### Screening crystals of four elements for longitudinal speed of sound

The target is a longitudinal speed of sound of 5.8 km/s, within 0.2 km/s, among 11 crystals of four elements. Each candidate is calculated in turn with PET-MAD-S 1.6, using UPET.

Each candidate's volume per atom, taken from earlier calculations, is shown in the following table.

```json
[
  {"candidate": "Hg4TeSe2S", "structure": "P3m1", "volume per atom (Å³)": 30.241},
  {"candidate": "ZrTaSi2Ge2", "structure": "P2", "volume per atom (Å³)": 16.189},
  {"candidate": "Al2GaSb2P", "structure": "Imm2", "volume per atom (Å³)": 26.052},
  {"candidate": "Ba3TiSn2O9", "structure": "P-3m1", "volume per atom (Å³)": 13.652},
  {"candidate": "Zr2SbAs3S12", "structure": "Pm", "volume per atom (Å³)": 28.744},
  {"candidate": "TiZnTl2S4", "structure": "C2/m", "volume per atom (Å³)": 22.061},
  {"candidate": "VGaSb4S10", "structure": "Cm", "volume per atom (Å³)": 24.878},
  {"candidate": "Hf2Ti2SeS7", "structure": "Cm", "volume per atom (Å³)": 21.656},
  {"candidate": "Pb6Te3Se2S", "structure": "C2/m", "volume per atom (Å³)": 31.817},
  {"candidate": "YScGaN3", "structure": "P3m1", "volume per atom (Å³)": 11.713},
  {"candidate": "Cu2SiSeS2", "structure": "Imm2", "volume per atom (Å³)": 18.536}
]
```

For crystals of four elements, earlier results show that the longitudinal speed of sound is mostly lower where the volume per atom is larger. This rule guides which candidate comes next. A first calculation, for Cu2SiSeS2, yields 5.2 km/s. The value is below the target. A candidate with a smaller volume per atom, Ba3TiSn2O9 at 13.652 Å³, gives 6.7 km/s. From a linear estimate the target lies near a volume per atom of 16.582 Å³. Among the candidates left, ZrTaSi2Ge2 at 16.189 Å³ is closest. It returns 5.7 km/s. With this result, the crystal sought has been found, and the search stops after three runs.